### Search over share of Ga replaced by Al for a specified density of GaInP2 (P3m1)

The task is to find the share of Ga replaced by Al at which the density of GaInP2 (P3m1) reaches 3.88 g/cm³, to within 0.03 g/cm³. Calculations with MACE-MPA-0 in MACE are used to answer it. Only the settings 0, 25, 50, 75 and 100 % are available for calculation.

Starting at 75 %, the value obtained is 3.78 g/cm³.

That is too low. To establish the direction, a second run at 100 % was made, giving 3.59 g/cm³.

That moved away from the target, so we went the other way, to 50 %, which gives 3.95 g/cm³.

Neither 50 % nor 75 % gives a result within tolerance, although the target of 3.88 g/cm³ lies between them and no setting sits between the two. The closer of the pair is 50 %, with 3.95 g/cm³. Interpolating linearly gives an estimate of about 60 %.

For reference, all runs are tabulated below in chronological order.

<table>
<tr><th>share replaced (%)</th><th>density (g/cm³)</th></tr>
<tr><td>75</td><td>3.78</td></tr>
<tr><td>100</td><td>3.59</td></tr>
<tr><td>50</td><td>3.95</td></tr>
</table>